## Which value of the biaxial strain in the (110) plane brings ZrHfTiSiO8 (I-4m2) to the wanted minimum direct gap

I wanted to find the biaxial strain in the (110) plane at which ZrHfTiSiO8 (I-4m2) has a minimum direct gap of 3.582 eV (tolerance 0.010 eV), so I ran VASP with PBE at several settings. I can't choose the setting freely. The runs can be done at -1, 0, +1 and +2 % and at no other values.

At 0 %, the first result was 3.656 eV. The value was above the target. Since a single run doesn't show the direction, I made a second one at -1 %, which gave 3.726 eV. A linear estimate from the two latest runs gives about +1.1 %. The nearest available setting is +1 %, and there the result was 3.583 eV. That falls within the tolerance, so I did not need further runs. It took three runs in all.

Below are all the runs I just described, in the order I made them.

```
strain (%)  minimum direct gap (eV)
0                             3.656
-1                            3.726
1                             3.583
```